Search over biaxial strain in the (100) plane for a prescribed band gap of HfPtS4 (P2/m)

We sought the biaxial strain in the (100) plane at which the band gap of HfPtS4 (P2/m) reaches 0.591 eV, within 0.007 eV, using PBE+D3(BJ) calculations in GPAW. Runs are available at -1, 0, +1 and +2 % and at no other settings.

At 0 %, the calculated value is 0.644 eV. The value exceeds the target. To establish the direction of change, we ran a second calculation at +1 %, which yields 0.590 eV. This lies within the tolerance, and the search ends here.